For TiVSi4 (F222), find the biaxial strain in the (100) plane that gives an in-plane stress of 6.75 GPa, within 0.80 GPa. Method PBE, program SIESTA. Only -2, -1, +1 and +2 % are available as settings.

Run 1, at +1 %, gives 3.71 GPa. The value is too low. Since more stretching needs more tensile stress, the next setting is +2 %, which gives 7.01 GPa. This is within tolerance, and the search ends after two runs.